### Controlling the electron affinity of LiHO (P4/nmm) with the number of layers

Using VASP with r2SCAN+D4, we search for the number of layers at which the electron affinity of LiHO (P4/nmm) equals 0.594 eV to within 0.006 eV. We take the crystal structures as relaxed earlier with r2SCAN+D3(BJ). The settings open to us are limited to 1, 2, 3 and 5 layers, so only these can be considered.

We start with 1 layer and obtain 0.705 eV. Too high at the first, end-of-range setting. That leaves settings on one side only. The next, 2 layers, gives 0.621 eV. The last step went the right way but not far enough, so we go further, to 3 layers. This gives 0.597 eV. Since this falls within the tolerance, the search ends after three runs.